## Finding the biaxial strain in the (100) plane that gives LiMgN (Pnma) the wanted minimum direct gap

At which biaxial strain in the (100) plane does LiMgN (Pnma) have a minimum direct gap of 2.06 eV? We accept a deviation of 0.01 eV. The calculations use PBEsol in VASP. Pick the setting from this list: -4.5, -3, -1.5 and 0 %. Other values cannot be run.

We start at 0 %. The result is 2.29 eV. The first run used the setting at one end of the range, and its value is too high. Only settings on one side are left. The next run uses −1.5 %. It gives 2.23 eV. We draw a straight line through the last two results. It meets the target at about −5.7 %. We run at −4.5 %, the closest setting we have, and get 2.06 eV. That meets the target of 2.06 eV. No more runs are needed.